The question was at which pressure the lattice parameter a of ZnAu (CsCl type) comes to 3.12 Å, within 0.01 Å. I answered it by calculations with PBEsol in Quantum ESPRESSO. Runs are possible only at the following settings: 0, 5, 10 and 15 GPa.

I began at 15 GPa, which gave 3.04 Å. With the result too low, I relied on the fact that pressure usually shortens the lattice parameters. That points towards 5 GPa, which gave 3.09 Å. A linear estimate from the last two runs places the target at about -1.0 GPa. I ran the nearest available setting, 0 GPa, and obtained 3.12 Å. With this result the target is met within the tolerance, after three runs.